## Search among crystals that contain aluminium for a specified value of the estimated Vickers hardness

Among 11 crystals that contain aluminium, the one with an estimated Vickers hardness of 5.07 GPa, within 0.20 GPa, is sought. The estimated Vickers hardness is calculated for one candidate at a time with PET-MAD-S 1.6 in UPET. The formation energy of each candidate, known from earlier calculations, is listed in the following table.

| candidate | structure | formation energy (eV/atom) |
|---|---|---|
| AlGa5As3P2N | Pm | −0.39 |
| Al2Ga2SbAsP2 | Pm | −0.44 |
| AlGa2In3Sb6 | Cm | −0.22 |
| Al2PN | R3m | −0.81 |
| AlGaIn4As6 | Cm | −0.41 |
| Al2GaAs2P | P1 | −0.59 |
| AlGa4N5 | I-4 | −0.87 |
| Al4GaP4N | Imm2 | −0.68 |
| Al2GaIn2P5 | Cm | −0.54 |
| Al4AsP3 | Pmm2 | −0.70 |
| Al6Sb3As2P | Cm | −0.40 |

Among crystals that contain aluminium, earlier results indicate that the estimated Vickers hardness is mostly lower where the formation energy is higher. This trend was used in selecting candidates.

The calculation for Al2PN, chosen as the first candidate, gives 10.22 GPa. With the result above the target, Al2GaIn2P5 is selected next for its higher formation energy of −0.54 eV/atom. This yields 5.99 GPa. A straight line through the last two results places the target at a formation energy of about −0.48 eV/atom. Of the remaining candidates, Al2Ga2SbAsP2 (−0.44 eV/atom) comes closest and gives 5.83 GPa. As the value exceeds the target, a candidate with a higher formation energy is chosen, namely Al6Sb3As2P (−0.40 eV/atom), which yields 5.01 GPa. As this value lies within the tolerance of the target, the search among the crystals was concluded with this candidate.